Among 14 crystals that contain germanium, we look for one with a minimum direct gap of 0.846 eV within 0.100 eV, calculating the minimum direct gap with LDA in CP2K for one candidate at a time.

Earlier calculations give the volume per atom of each candidate, as the following table lists.

```
candidate       structure  volume per atom (Å³)
SiGe5                Imm2                 21.41
Si4Ge5Sn            I-4m2                 21.78
Mg6ZnGeSe8           C2/m                 20.07
ZrTi2GeO8              P2                 11.55
Mg2Ge        antifluorite                 21.29
Si5GeSn2             Cmm2                 22.78
Ge2N2O               Imm2                 13.26
Ge2Sb4Te7Se            Cm                 29.03
Zn3SiGe2N6           C2/m                  8.95
Ge2SnTe3             P3m1                 27.66
In2SiGeO7              Cm                 12.14
Sc4GeO8              C2/m                 11.42
Ge2As2Te4S            R3m                 25.28
Si2GeO6              C222                 14.07
```

Among crystals that contain germanium, a larger volume per atom mostly goes with a smaller minimum direct gap, according to earlier results. The search uses this to pick the next candidate.

1. For the first candidate, Mg6ZnGeSe8, the calculation yields 1.295 eV.
2. Since the result is too high, the next candidate has a larger volume per atom. We choose Si4Ge5Sn (21.78 Å³) and obtain 0.210 eV.
3. A straight line through the last two results puts the target at a volume per atom of about 20.78 Å³. Of the remaining candidates, Mg2Ge comes closest, with 21.29 Å³, and gives 0.875 eV.

This crystal meets the target of 0.846 eV, and the search stops.